Searching crystals that contain molybdenum for a target volume per atom

Among 11 crystals that contain molybdenum, I search for a volume per atom of 9.495 Å³ within 0.200 Å³, using PBE in Quantum ESPRESSO 7.5 for one candidate after another. Each candidate's mean atomic mass is known beforehand and appears below.

```
candidate    structure  mean atomic mass (u)
MoGe            P6/mmm                 84.29
Mo8N5             Cmmm                 64.43
TaW2Mo2         I4/mmm                148.11
ZrTiMo2Si4        Pmm2                 55.42
AgPtMo2           Pmm2                123.71
Al10WMo           P312                 45.80
HfNb2MoN4           Cm                 64.53
W5Mo              Cmmm                169.19
NbMo4           I4/mmm                 95.34
Ta3MoSi4Ge4       I4mm                 86.80
VMoN2            P-6m2                 43.73
```

Earlier results for crystals that contain molybdenum show that those with a higher mean atomic mass mostly have a larger volume per atom. I used this to choose among the candidates. My first calculation is for Mo8N5 and gives 11.622 Å³. Since the value is above the target, I choose VMoN2, whose mean atomic mass is lower at 43.73 u. Its result is 9.403 Å³. With this result, the search is complete. This is the crystal I was after.